**Identifying a crystal with a required Debye temperature among crystals that contain aluminium**

This section describes a search among 13 crystals that contain aluminium for a Debye temperature of 526.28 K (tolerance 10.00 K). Candidates were calculated sequentially with MACE-MPA-0 in MACE 0.3.16.

For reference, the values of mean nearest-neighbour distance obtained in earlier calculations are summarised below for all candidates.

```
candidate,structure,mean nearest-neighbour distance (Å)
AlN,P6_3/mmc,1.90
TaAlO4,Cmmm,1.96
ThAl2Pt,Cmcm,2.81
AlIn3P3N,P3m1,2.35
Al5As4P,R3m,2.45
AlGa3Sb3As,R3m,2.61
Al3NiRhIr,P3m1,2.55
CaAl2,cubic Laves,2.98
AlGa2SbAs2,Pm,2.51
TaNbAl2O8,I-4,1.84
La2AlFeO6,C2/m,2.03
Zr4AlC3,P6_3/mmc,2.39
Al3Ag,P4/mmm,2.85
```

Previous results for crystals that contain aluminium show a general tendency for the Debye temperature to be lower when the mean nearest-neighbour distance is larger, and candidates were chosen with this in mind. The first calculation, for AlN, yields a Debye temperature of 927.80 K. The value lies above the target. The next candidate, AlGa3Sb3As, has a larger mean nearest-neighbour distance of 2.61 Å and yields 248.38 K. A linear estimate from the two most recent results places the target near a mean nearest-neighbour distance of 2.32 Å. The nearest remaining candidate is AlIn3P3N, with 2.35 Å, which yields 327.59 K. This is too low, so a crystal with a smaller mean nearest-neighbour distance was chosen next: TaAlO4, with a mean nearest-neighbour distance of 1.96 Å. It gives 596.97 K. Joining the last two points by a straight line suggests a mean nearest-neighbour distance of roughly 2.06 Å. We therefore calculated La2AlFeO6 (2.03 Å), the closest of those left, obtaining 479.60 K. Although the rule guiding the search, combined with the results of five runs, indicates that the desired crystal should have a mean nearest-neighbour distance of between 1.96 Å and 2.03 Å, none of the candidates still to be tried lies in that range, and the search therefore ends here. The value closest to the target of 526.28 K was 479.60 K, for La2AlFeO6.